Which of 12 crystals of space group C2 has a formation energy of -0.543 eV/atom, within 0.080 eV/atom? Formation energy is calculated for one candidate at a time with PBEsol in VASP 6.6.1.

The table lists the volume per atom of every candidate, taken from earlier calculations.

```
candidate      volume per atom (Å³)
KLiMn3O6                      11.63
ZrNiSi2Ge2                    15.41
B3BiO6                        11.59
MgIn2Se2S2                    26.31
ZrSi3Ge2N8                    10.96
Al3In2As5                     24.83
TiMoSi3Ge                     13.93
ZrSnO4                        25.18
V2ZnCdS7                      22.50
AlGa2In3Sb6                   31.65
GeSnTe2S2                     30.62
Mg2Ag4SiGeTe8                 30.70
```

In earlier results for crystals of space group C2, volume per atom and formation energy mostly rise together: a larger volume per atom means a higher formation energy. This informs which candidate is tried. For ZrNiSi2Ge2, the first candidate, the calculation gives -0.185 eV/atom. The value is too high. KLiMn3O6, whose volume per atom is smaller at 11.63 Å³, is calculated next and gives -1.753 eV/atom. A straight line through the last two results puts the target at a volume per atom of about 14.55 Å³. Of the candidates left, TiMoSi3Ge comes nearest, at 13.93 Å³, and it gives -0.529 eV/atom. The crystal sought has been found, after three runs.